Screening of crystals of space group I4/mmm that contain gold by mean nearest-neighbour distance

Which of 13 crystals of space group I4/mmm that contain gold has a mean nearest-neighbour distance of 2.8272 Å, within 0.0300 Å? The mean nearest-neighbour distance is calculated with MACE-MPA-0 in MACE, one candidate at a time. The mean atomic mass, already known, is listed for each candidate:

```
candidate   mean atomic mass (u)
MgAu2                     139.41
NdAu2Sn2                  155.12
Y2AuO4                     62.68
NdAu2Ge2                  136.69
Nb8Au                     104.47
HfAu2                     190.81
Au2SeO2                   100.98
Na5Au3O4                   64.15
Nb3Au4                    152.37
Cs2InAuBr6                105.70
Ba3Au2O6                   81.99
LuAu2                     189.64
Al3Au                      69.48
```

Among crystals of space group I4/mmm that contain gold, earlier results indicate that a higher mean atomic mass mostly goes with a larger mean nearest-neighbour distance. The choice of candidates was guided by this. The first candidate is Cs2InAuBr6. Its mean nearest-neighbour distance comes out as 2.8792 Å. Too high. Next is Au2SeO2, whose mean atomic mass is lower (100.98 u). Result: 2.3460 Å. Too low. Next is Nb8Au, whose mean atomic mass is higher (104.47 u). Result: 2.8469 Å. The crystal sought is therefore this one. No further candidates were examined.